We want the volume per atom of MgSnN2 (R3m) at 12.5 Å³, within 0.2 Å³, and need the share of Sn replaced by Si that gets us there. Method: PET-OMAD-S, program: UPET. The available settings are limited to 0, 25, 50, 75 and 100 %, and the answer must be sought among these.

First run at 0 %: 14.1 Å³. Since the first run already used an extreme setting and its value was too high, the search can only move one way. 25 % is next and gives 13.2 Å³. Going by a linear estimate, about 44 %. The nearest setting is 50 %, giving 12.4 Å³. That is within the tolerance, so the search stops here after three runs.